## Which of the crystals of four elements has the wanted mean nearest-neighbour distance

The task is to find, among 14 crystals of four elements, one with a mean nearest-neighbour distance of 2.510 Å, within 0.030 Å. Candidates are calculated one by one with SevenNet-l3i5+D3(BJ) in SevenNet.

The mean atomic mass is known for every candidate. It is given below:

| candidate | structure | mean atomic mass (u) |
|---|---|---|
| Si2CSO | Cc | 23 |
| AgBiTeCl2 | Cmcm | 103 |
| SrZrAl6O12 | C2 | 27 |
| SiGeSn2O8 | P-1 | 39 |
| K2TaNbO6 | P4mm | 45 |
| InCu2BSe4 | I-4 | 71 |
| NaLiTa2S6 | R32 | 58 |
| BaZrSi2O7 | Imma | 36 |
| Ca2HfSnO6 | P2_1/c | 47 |
| Sc3AlIn2N6 | Cm | 40 |
| Al2SbPO8 | P222 | 28 |
| Ga3InSbAs3 | Cm | 84 |
| Ba2SrZr3O9 | P4/mmm | 52 |
| Al4TeSe2S | P3m1 | 53 |

We rely on a trend seen in crystals of four elements. There, the mean nearest-neighbour distance is mostly larger when the mean atomic mass is higher. The trend applies only to crystals of four elements. The search begins with AgBiTeCl2. The result is 2.850 Å. Too high. Next comes Ga3InSbAs3, whose mean atomic mass is lower at 84 u. Its result is 2.504 Å. Its result lies within the tolerance of the target value, 2.510 Å. This crystal is the one sought.